**Search among crystals that contain mercury for a given Young's modulus**

Aim: find which of 13 crystals that contain mercury has a Young's modulus of 72.51 GPa, within 1.00 GPa. The Young's modulus is calculated with Stillinger-Weber in LAMMPS 22 Jul 2025, one candidate at a time.

The candidates and their mean nearest-neighbour distance, as known from earlier calculations, are as follows.

```json
[
  {"candidate": "CdHgSeS (Pmm2)", "mean nearest-neighbour distance (Å)": 2.560},
  {"candidate": "Zn2Cd2HgSe3S2 (Cm)", "mean nearest-neighbour distance (Å)": 2.473},
  {"candidate": "Zn7HgTe2Se6 (Amm2)", "mean nearest-neighbour distance (Å)": 2.495},
  {"candidate": "Hg5Te2Se2S (R3m)", "mean nearest-neighbour distance (Å)": 2.648},
  {"candidate": "Cd4HgTe5 (Cm)", "mean nearest-neighbour distance (Å)": 2.802},
  {"candidate": "Cd3HgTe2SeS (P3m1)", "mean nearest-neighbour distance (Å)": 2.637},
  {"candidate": "Hg4TeSeS2 (Pmm2)", "mean nearest-neighbour distance (Å)": 2.589},
  {"candidate": "Cd3HgTe3Se (R3m)", "mean nearest-neighbour distance (Å)": 2.732},
  {"candidate": "Cd3HgSe2S2 (P3m1)", "mean nearest-neighbour distance (Å)": 2.558},
  {"candidate": "Zn4CdHgS6 (Pm)", "mean nearest-neighbour distance (Å)": 2.376},
  {"candidate": "Zn2Cd3HgTe6 (Cm)", "mean nearest-neighbour distance (Å)": 2.708},
  {"candidate": "ZnCd2HgTe4 (P-4m2)", "mean nearest-neighbour distance (Å)": 2.746},
  {"candidate": "Zn3CdHgTe5 (Cm)", "mean nearest-neighbour distance (Å)": 2.676}
]
```

For crystals that contain mercury, earlier results link mean nearest-neighbour distance and Young's modulus. A larger mean nearest-neighbour distance mostly comes with a lower Young's modulus. The choice below follows this.

Start with Zn7HgTe2Se6. The run gives 78.27 GPa. Above the target. Next candidate: Cd3HgSe2S2, with a larger mean nearest-neighbour distance of 2.558 Å. Result: 80.80 GPa. The result of Cd3HgSe2S2 contradicts the rule of thumb. It lies further from the target. The mean nearest-neighbour distance is not the only factor. The search goes on. To lower the result, the next candidate needed a larger mean nearest-neighbour distance. Cd3HgTe2SeS, with 2.637 Å, gave 59.29 GPa. A straight line through the last two results puts the target at a mean nearest-neighbour distance of about 2.588 Å. Of the candidates left, Hg4TeSeS2 comes nearest with 2.589 Å, and it gives 51.11 GPa. This step went away from the target, although the rule of thumb said otherwise. So the mean nearest-neighbour distance does not explain everything. Hg4TeSeS2 is set aside, and the search continues. As the value lies below the target, the search continued with CdHgSeS, which has a smaller mean nearest-neighbour distance of 2.560 Å and gives 72.60 GPa. It meets the target of 72.51 GPa within the tolerance. The search stops after five runs.